Target: an ionisation energy of 4.791 eV for GaAs (zinc blende), within 0.004 eV. The thickness of a film with (110) faces is varied, and each run is calculated with revPBE in VASP. The calculations use structures relaxed with PBEsol. Results can be obtained for 4, 10, 16 and 22 Å, but not for intermediate or other settings.

We start at 4 Å and obtain 5.109 eV.
With the value of the first run too high at the extreme setting, the search can proceed in one direction only. It continues with 10 Å, giving 4.820 eV.
The direction was right, the step too short. A run further on, at 16 Å, gives 4.801 eV.
The change went the right way but fell short, so the next run is at 22 Å, giving 4.791 eV.
This lies within the tolerance, and the search is complete.